A formation energy of −0.3622 eV/atom, within 0.0200 eV/atom, is to be found among 8 crystals that contain tin. Calculations with PBE in VASP are carried out for one candidate at a time. The volume per atom of each candidate is known from earlier calculations and is listed in the table below.

```
candidate           volume per atom (Å³)
CdCoSn4 (I4/mcm)                    23.0
AlSn (C2/m)                         23.3
NbGe2Sn (P3m1)                      27.8
ZnSn2Se3 (P-3m1)                    24.9
Al2Fe6Si3Sn (P3m1)                  14.2
Zr3Ge4Sn (P3m1)                     27.3
NiAuSn2 (P-6m2)                     20.4
SrZnSn2O6 (P4/mmm)                  13.5
```

The choice is guided by a trend seen in earlier results for crystals that contain tin: among them, a larger volume per atom mostly goes with a higher formation energy.

1. A value of −1.5103 eV/atom results for SrZnSn2O6, the first candidate.
2. The value is too low. The next candidate is therefore ZnSn2Se3, whose volume per atom is larger, at 24.9 Å³, and for which −0.3928 eV/atom is obtained.
3. A crystal with a larger volume per atom is needed because the last value is too low. The choice falls on Zr3Ge4Sn (volume per atom 27.3 Å³), which gives 0.0605 eV/atom.

It is expected, on the evidence of the completed runs and of the search rule, that the wanted crystal has a volume per atom between 24.9 Å³ and 27.3 Å³. No untried candidate is found in this interval, so the search ends here. Of the crystals computed, ZnSn2Se3 came closest, with −0.3928 eV/atom.